Target: a formation energy of -2.448 eV/atom, within 0.020 eV/atom, among 9 crystals that contain calcium. Calculations run one candidate at a time, with PBE+U in VASP 6.6.1. The mean atomic mass is already known for every candidate and is listed below.

```
candidate            mean atomic mass (u)
Sr2CaMn4O8 (Cmmm)                      38
Ca5Cr5O14 (P-3m1)                      29
CaCrSiO5 (C2/c)                        25
Ca3Co2O5 (P1)                          32
CaMn3Sn4O12 (Im-3)                     44
Ca2MgCr2O7 (Cmc2_1)                    27
Ca2Cr2BO7 (P-42_1m)                    26
Ca2NiB6O12 (R-3)                       19
Ca3VRuO7 (I4mm)                        32
```

Guide for the choice: in earlier results for crystals that contain calcium, mean atomic mass and formation energy mostly rise together, a higher mean atomic mass with a higher formation energy. The first candidate is Ca5Cr5O14. Its formation energy comes out as -2.610 eV/atom. Since the value is too low, Ca3Co2O5 is tried next for its higher mean atomic mass of 32 u. It gives -2.456 eV/atom. Found after two runs: this crystal is within the tolerance of the target value.